Task: find the biaxial strain in the (001) plane that brings the volume per atom of Ba4Zr3SnO12 (P4/mmm) to 15.34 Å³ (tolerance 0.04 Å³). Method: MACE-MPA-0, program: MACE. The set of settings for which results can be obtained is limited to -2, -1, 0, +1 and +2 %.

At 0 %, the first run yields 15.25 Å³. The current result is too low. It is known that stretching a crystal usually gives it more volume. The search therefore moves to +2 %, which yields 15.69 Å³. Target bracketed by 0 % and +2 %. Next run at +1 %: 15.47 Å³. The search ends without a match. The neighbouring settings 0 % and +1 % give results on either side of 15.34 Å³, and both lie outside the tolerance. The nearer of the two is 0 % (15.25 Å³). Linear interpolation places the target at about +0.4 %.